Ba2MgB6O12 (R-3): volume per atom against pressure

Task: find the pressure at which Ba2MgB6O12 (R-3) has a volume per atom of 11.31 Å³, within 0.04 Å³. The runs use MACE-MPA-0 in MACE 0.3.16. Runs are possible only at 0, 1.5, 3 and 4.5 GPa.

At 1.5 GPa, the first run gives 11.82 Å³. At this point the value is too high. The next setting follows from a known fact: pressure lowers the volume per atom. So we take 4.5 GPa. This gives 11.29 Å³. This meets the target 11.31 Å³. No further runs are needed. Interpolation between the runs puts exactly 11.31 Å³ at about 4.39 GPa.